To find out which biaxial strain in the (100) plane gives AgInTe2 (P-42_1m) a density of 6.49 g/cm³, within 0.01 g/cm³, we carry out a series of PBE calculations in VASP. Calculations are available only at the following settings: 0, +1.5, +3 and +4.5 %.

We begin at 0 % and obtain 6.64 g/cm³. With the result too high, we can rely on a simple physical fact: stretching a crystal usually lowers its density. The setting that this suggests next is +1.5 %, and it gives 6.56 g/cm³. Following a straight line through the previous two results leads to about +2.8 %, so the next run is at +3 %. It gives 6.49 g/cm³. That is close enough to the target of 6.49 g/cm³, and the search stops.